# Which share of P replaced by As gives the wanted lattice parameter a for AlP (zinc blende)

At which share of P replaced by As does the lattice parameter a of AlP (zinc blende) equal 5.63 Å, within 0.01 Å? Calculations with PET-OMAD-S in UPET settle it. Only 0, 25, 50, 75 and 100 % can be used. Other settings are not available for runs.

The first run is at 100 %. It gives 5.68 Å. Run one sat at the edge of the available settings. It came out too high. The remaining candidates all lie on one side. Next is 75 %. Its value is 5.63 Å. That is close enough to 5.63 Å. No further runs are needed.